This search seeks the pressure for which Zn3Al2Pd3 (Pmm2) has a lattice parameter b of 5.5712 Å, with a tolerance of 0.0090 Å. Each run is a PBE calculation performed in GPAW. Calculations are available only at the following settings: 0, 3, 6, 9 and 12 GPa.

Starting at 0 GPa, one obtains 5.6713 Å. The result up to this point is too high. Given that pressure usually shortens the lattice parameters, the setting 3 GPa is examined next. It gives 5.6191 Å. Drawing a straight line through the two most recent points, one expects the target at roughly 5.8 GPa. The run at 6 GPa, the nearest available setting, gives 5.5736 Å. This is within the tolerance around the target, and no further runs are needed. The search required three runs in total.

The runs described above are listed below in the order in which they were carried out.

| pressure (GPa) | b (Å) |
|---|---|
| 0 | 5.6713 |
| 3 | 5.6191 |
| 6 | 5.5736 |